### Finding the biaxial strain in the (001) plane that gives CsK3Cl4 (Pm-3m) the in-plane stress we want

We run the chgnet package with CHGNet 0.3.0 on CsK3Cl4 (Pm-3m) and change the biaxial strain in the (001) plane until the in-plane stress lands on -0.3 GPa, within 0.1 GPa. We can only run calculations at -1.6, -0.8, +0.8 and +1.6 %, so those are the settings we have to work with.

We start at -1.6 % and get -0.6 GPa. Right now we are too low. Here the physics helps: more stretching needs more tensile stress. That points us to +0.8 %, which gives 0.3 GPa. If we draw a straight line through the last two points, it reaches the target near -0.80 %. We run the closest available setting, -0.8 %, and get -0.3 GPa. That falls inside the tolerance around the target, and we are done after three runs.